Task: among 14 crystals of space group Cm, find one with a volume per atom of 17.330 Å³ ± 0.700 Å³. Candidates are calculated one by one with PET-OMat-S+D3(BJ) in UPET.

For every candidate the mean atomic mass is known beforehand. It is given below.

| candidate | mean atomic mass (u) |
|---|---|
| HfSiGeN4 | 47.9 |
| Al2TeSe | 65.1 |
| Bi6Te3Se2S4 | 128.2 |
| Ga5InTe6 | 102.4 |
| MoSeS | 69.0 |
| In2SeS | 85.2 |
| ZnHg3Se4 | 122.9 |
| WMo4S10 | 59.2 |
| AlGa2As3 | 65.2 |
| Hf3VO8 | 59.5 |
| Bi2Sb2Te3S3 | 114.0 |
| MoTeSe | 100.8 |
| Al4In8SbAsP10 | 63.9 |
| Bi4AsTe2Se2Br | 140.4 |

In earlier results for crystals of space group Cm, the volume per atom is mostly larger where the mean atomic mass is higher. This was taken as a guide for the search among crystals of space group Cm.

In2SeS is calculated first: 27.776 Å³.

Since the result is too high, HfSiGeN4 follows, its mean atomic mass being lower at 47.9 u. It gives 10.739 Å³.

The target corresponds, by a straight line through the two latest results, to a mean atomic mass of about 62.3 u. Al4In8SbAsP10 is closest at 63.9 u. It gives 24.462 Å³.

A straight line through the last two results puts the target at a mean atomic mass of about 55.6 u. Of those left, WMo4S10 comes nearest (59.2 u) and gives 17.495 Å³.

This matches the target within the tolerance, and the search ends with this crystal.